### Looking through crystals of three elements for a target formation energy

Among 14 crystals of three elements, one with a formation energy of -1.778 eV/atom, within 0.100 eV/atom, is wanted. The calculations are done with PBE+U in VASP, candidate by candidate.

The following table shows the known mean atomic mass of each candidate.

```
candidate	mean atomic mass (u)
VTlO3 (Pbcm)	61
Cr3Co9O16 (C222)	34
TmFeO3 (Cc)	55
Eu2WB2 (P4_2/mnm)	102
VAl2F9 (Cmcm)	23
GdTiSb3 (Pbcm)	114
LaGdP10 (P2_1/m)	50
Li2MnF4 (P4_322)	21
GdNi9Si4 (I4/mcm)	57
EuPt2Se3 (P4_12_12)	130
Mn3Zn5O8 (Cm)	39
Tl2FeF8 (P2_1/c)	56
MnFe2O5 (Cmcm)	31
Eu3CrC3 (P6_3/m)	78
```

The choice of candidate is guided by earlier results for crystals of three elements, in which a higher mean atomic mass mostly came with a higher formation energy.

First, we calculate GdTiSb3. The result is -0.674 eV/atom. That is too high. Moving to a lower mean atomic mass, we take Eu3CrC3, whose mean atomic mass is 78 u. Its result is 0.310 eV/atom. For Eu3CrC3, the value moved away from the target, contrary to the rule of thumb. This shows that the mean atomic mass does not decide everything, and we continue. Since the result is above the target, we look for a lower mean atomic mass. Li2MnF4, at 21 u, gives -3.081 eV/atom. The linear estimate from the last two results is a mean atomic mass of about 43 u. The closest remaining candidate is Mn3Zn5O8, with 39 u, and it yields -1.841 eV/atom. With a result this close to -1.778 eV/atom, this crystal is the answer, found after four runs.